In this example, the question is which of 10 films with (100) faces has an ionisation energy of 5.24 eV, within 0.04 eV. We calculate the ionisation energy for one candidate at a time, using LDA in CP2K 2026.2. Before these calculations, the crystal structures had been relaxed with HSE06. Before we start, let's look at the band gap of each candidate, as found in earlier calculations.

\begin{tabular}{lrrr}
\hline
candidate & crystal structure & film & band gap (eV) \\
\hline
Pb3O4(100) & Pbam & 17.0 Å & 1.29 \\
Zn4CdTeSe4(100) & Imm2 & 8.2 Å & 1.44 \\
Ga2In3P5(100) & I-4m2 & 8.0 Å & 1.13 \\
ZnAlNO(100) & Pca2\_1 & 13.7 Å & 1.71 \\
Bi2SO2(100) & Pnnm & 7.6 Å & 1.49 \\
Mg2CdSeS2(100) & Cmc2\_1 & 6.2 Å & 2.49 \\
Ag2SnSeS2(100) & Cmc2\_1 & 12.2 Å & 0.80 \\
AlAgHg2S4(100) & I-42m & 5.8 Å & 1.91 \\
Zn2GaNO2(100) & Cmc2\_1 & 14.4 Å & 1.31 \\
Cd2SiSnP4(100) & I-4 & 8.6 Å & 0.78 \\
\hline
\end{tabular}

Among films with (100) faces, those with a larger band gap have mostly shown a higher ionisation energy in earlier results. That rule guides the choice here.

First on the list is Zn2GaNO2(100), which gives an ionisation energy of 5.95 eV. Because the result is too high, we choose Cd2SiSnP4(100), whose band gap of 0.78 eV is smaller. Its result is 5.22 eV. This is the crystal we were looking for, so the search is finished.